For ScN (rock salt), the biaxial strain in the (001) plane is sought at which the mean nearest-neighbour distance equals 2.206 Å, within 0.005 Å. Calculations with r2SCAN, carried out in the unnamed plane-wave code, provide the answer. Calculations can be performed only at the following settings: -3.6, -2.4, -1.2 and 0 %.

A first calculation at -1.2 % yields 2.222 Å.

The next run uses -2.4 % and gives 2.195 Å. This setting was chosen because the value so far was too high, and stretching a crystal usually moves its atoms apart. Although the target of 2.206 Å is enclosed by the results for -2.4 % and -1.2 %, two neighbouring settings, both miss the tolerance. The best available setting is therefore -2.4 %, with 2.195 Å. By linear interpolation, the target would be reached at about -1.9 %.